## Selection among crystals that contain nickel by longitudinal speed of sound

From a set of 12 crystals that contain nickel, a crystal with a longitudinal speed of sound of 6.400 km/s is sought, with a tolerance of 0.080 km/s. The longitudinal speed of sound is computed for one candidate at a time using PET-OMat-S in UPET 0.3.1. The known values of mean atomic mass for the candidates are given below.

| candidate | structure | mean atomic mass (u) |
|---|---|---|
| V12FeCoNi2 | Fm-3 | 52.72 |
| Co2Ni3Pd | P3m1 | 66.73 |
| Al6Ni2Ru | P-3m1 | 42.26 |
| FeNi2Pt2 | Imm2 | 112.68 |
| Al2In7Ni6 | R3 | 80.66 |
| Fe3Co3Ni2 | P2/c | 57.72 |
| In2Ni3PBr | R3m | 73.80 |
| CoNiCu2 | P3m1 | 61.18 |
| Co2NiRuSi8 | C2/m | 41.86 |
| AlNi | P4/mmm | 42.84 |
| Al2CoNi | Heusler | 42.90 |
| Al3NiRhIr | P4mm | 72.46 |

Previous calculations on crystals that contain nickel show a tendency for the longitudinal speed of sound to be lower when the mean atomic mass is higher. This tendency informs the choice of the next candidate.

For Al2In7Ni6, the first crystal considered, the calculation gives 4.620 km/s.

Being below the target, this result points to a crystal with a lower mean atomic mass. Co2NiRuSi8, whose mean atomic mass is 41.86 u, gives 6.538 km/s.

From the last two results, a linear estimate indicates a mean atomic mass of approximately 44.65 u. The next candidate is therefore Al2CoNi (42.90 u), with the result 6.431 km/s.

The value agrees with the target of 6.400 km/s within the tolerance, so this crystal is the one being looked for.